### TiNbAl2 (P4/mmm): adjusting share of Nb replaced by Ta to reach a set volume per atom

Task: find the share of Nb replaced by Ta at which the volume per atom of TiNbAl2 (P4/mmm) reaches 16.321 Å³, within 0.004 Å³. Calculations with r2SCAN in the unnamed plane-wave code answer this. At 0, 16.7, 50, 83.3 and 100 % a run is possible, and at no other setting.

Starting at 16.7 % yields 16.383 Å³. Above target. A second run at 0 % is needed to see the direction, and it gives 16.401 Å³. By a linear estimate, the target lies near 74 %. The next run uses the nearest setting, 83.3 %, and returns 16.330 Å³. From the last two runs, a linear estimate gives roughly 94 %. 100 % is the nearest setting on offer, and it yields 16.319 Å³. Close enough to 16.321 Å³. The search stops after four runs.